Calculations with PET-OMAD-S, performed in UPET, are used to find the share of Y replaced by Sc that brings the density of Y3AlGaIn3N8 (Cm) to 6.530 g/cm³ within 0.030 g/cm³. Runs can be carried out at 0, 33.3, 66.7 and 100 % and at no other settings.

The search is started at 0 %, which yields 6.917 g/cm³. Since the value at the extreme setting used first was too high, the search was continued on the only remaining side, with 66.7 %. A value of 6.595 g/cm³ was obtained.

The target has not yet been reached in the direction taken, and the search is continued at 100 %, where 6.428 g/cm³ is obtained. The search was ended without a match. Although 6.530 g/cm³ lies between the results of 66.7 % and 100 %, adjacent in the set of available settings, both deviate by more than the tolerance. The nearest value, 6.595 g/cm³, was obtained with 66.7 %, and interpolation places the target at about 80 %.